## Locating a required linear thermal expansion coefficient at 300 K among crystals of space group P4/mmm that contain copper

This search aims to identify, among 12 crystals of space group P4/mmm that contain copper, one whose linear thermal expansion coefficient at 300 K equals 23.2 ×10⁻⁶/K within 0.2 ×10⁻⁶/K. The linear thermal expansion coefficient at 300 K of each candidate is computed individually with PBEsol in Quantum ESPRESSO 7.5. For each candidate, the bulk modulus has already been calculated. The values are as follows.

| candidate | bulk modulus (GPa) |
|---|---|
| Al2CuRh | 167.45 |
| AlCuRh2 | 218.53 |
| Al2CuIr | 181.87 |
| CuRu | 242.92 |
| LiCu | 63.65 |
| Sc2CuRu | 129.18 |
| NiCu | 201.94 |
| AlCuIr2 | 258.65 |
| Al3Cu2Ir | 161.85 |
| CuIr | 263.94 |
| AlCuPt2 | 224.79 |
| NiCu2Hg | 160.70 |

Among crystals of space group P4/mmm that contain copper, earlier results indicate that a higher bulk modulus mostly goes with a smaller linear thermal expansion coefficient at 300 K. The search uses this as a guide.

The search starts with NiCu2Hg, for which the calculation gives 15.0 ×10⁻⁶/K. Since the value falls short of the target, the next candidate should have a lower bulk modulus. The calculation for LiCu, whose bulk modulus is 63.65 GPa, gives 23.1 ×10⁻⁶/K. This crystal is therefore the one sought, and the search ends here.